Screening of crystals that contain molybdenum for a prescribed formation energy

Sought is the crystal among 12 crystals that contain molybdenum with a formation energy of -0.49 eV/atom, within 0.04 eV/atom. The formation energy is calculated one candidate at a time with PBEsol in GPAW. For each candidate, the mean nearest-neighbour distance from previous calculations is shown in the table below.

<table>
<tr><th>candidate</th><th>mean nearest-neighbour distance (Å)</th></tr>
<tr><td>NbIr2MoSi2 (Pmc2_1)</td><td>2.443</td></tr>
<tr><td>MoSiGe (C2/m)</td><td>2.604</td></tr>
<tr><td>W4Mo (R-3m)</td><td>2.727</td></tr>
<tr><td>ZrTiMo2C4 (C2/m)</td><td>2.143</td></tr>
<tr><td>ZrVMoSi6 (P2)</td><td>2.523</td></tr>
<tr><td>ZrMo3N4 (P-6m2)</td><td>2.140</td></tr>
<tr><td>Nb2Mo3 (C2/m)</td><td>2.699</td></tr>
<tr><td>GaMo4S8 (F-43m)</td><td>2.322</td></tr>
<tr><td>NbCu6Mo (P-6m2)</td><td>2.569</td></tr>
<tr><td>TaWMo2As4 (P-6m2)</td><td>2.468</td></tr>
<tr><td>Nb2WMo3 (Cmm2)</td><td>2.710</td></tr>
<tr><td>MoAsP (Cmc2_1)</td><td>2.355</td></tr>
</table>

In choosing among the candidates, use is made of the observation that, for crystals that contain molybdenum, a larger mean nearest-neighbour distance mostly goes with a higher formation energy.

A formation energy of 0.45 eV/atom is obtained for TaWMo2As4, the first candidate. This is too high, so a crystal with a smaller mean nearest-neighbour distance is taken next: ZrMo3N4, with 2.140 Å. It gives -0.71 eV/atom. From a straight line through the two latest results, a mean nearest-neighbour distance of about 2.202 Å is expected. Of the remaining crystals, ZrTiMo2C4 (2.143 Å) is nearest, giving -0.50 eV/atom. With three runs made in total, this crystal is identified as the one sought.